For ScAlO3 (R-3c), the goal is a density of 4.32 g/cm³ within 0.02 g/cm³, and the pressure that gives it is sought through PET-OMat-S calculations in UPET. Only the settings 0, 5, 10, 15 and 20 GPa were available for the runs.

A first run is made at 0 GPa and gives 4.11 g/cm³.

The value so far is too low. Since pressure raises the density, the next setting is 10 GPa, which gives 4.31 g/cm³. Here the target of 4.32 g/cm³ is met within the tolerance, after two runs in total.